There are 9 crystals that contain hafnium to choose from, and the target is a maximum zone-centre phonon frequency without LO shift of 508.23 cm⁻¹, within 10.00 cm⁻¹. Each candidate gets its own SevenNet-l3i5 calculation in SevenNet.

Earlier calculations already give the mean nearest-neighbour distance of each candidate, as the table shows.

| candidate | mean nearest-neighbour distance (Å) |
|---|---|
| HfSi4Ge6Sn (C222) | 2.456 |
| Zr2Hf3N5 (Immm) | 2.265 |
| ZrHf2TiSe8 (P-42m) | 2.634 |
| HfTiPb2O6 (Pmm2) | 2.057 |
| HfMoCN (P4/mmm) | 2.202 |
| ZrHfNb2VN5 (Imm2) | 2.164 |
| ZrHfTi2N4 (C2/m) | 2.180 |
| HfSnPb2O6 (P4/mmm) | 2.235 |
| Hf4CN (Cmmm) | 2.253 |

Earlier results for crystals that contain hafnium show that those with a larger mean nearest-neighbour distance mostly have a lower maximum zone-centre phonon frequency without LO shift, which helps guide the choice.

A calculation for ZrHfTi2N4 opens the search and yields 535.88 cm⁻¹. Too high, then. Next is HfSnPb2O6, whose mean nearest-neighbour distance of 2.235 Å is larger, and it yields 718.10 cm⁻¹. That result for HfSnPb2O6 does not fit the rule of thumb, showing that more than mean nearest-neighbour distance is at play. More candidates remain to be tried. Since the value is above the target, HfSi4Ge6Sn follows, its mean nearest-neighbour distance of 2.456 Å being larger. It returns 368.22 cm⁻¹. To bring the value up, a crystal with a smaller mean nearest-neighbour distance is chosen: Zr2Hf3N5, at 2.265 Å. It gives 507.51 cm⁻¹. That matches the target of 508.23 cm⁻¹, so this crystal is the one sought.